The question here is at which biaxial strain in the (010) plane the volume per atom of CaZrO3 (Cm) reaches 13.253 Å³, to within 0.020 Å³. We answer it with PBE calculations in VASP. The calculations can only be run at the following settings: -2.4, -1.6, -0.8 and 0 %.

The first run, at 0 %, gives 13.373 Å³. The result so far is too high. Since stretching a crystal usually gives it more volume, the next setting should lie on the side that corrects this, so we ran -0.8 %, which gave 13.246 Å³. This meets the target within the tolerance, and the search stops here. All together, two runs were made. Interpolated between the runs we have, a value of exactly 13.253 Å³ lies at about -0.756 %.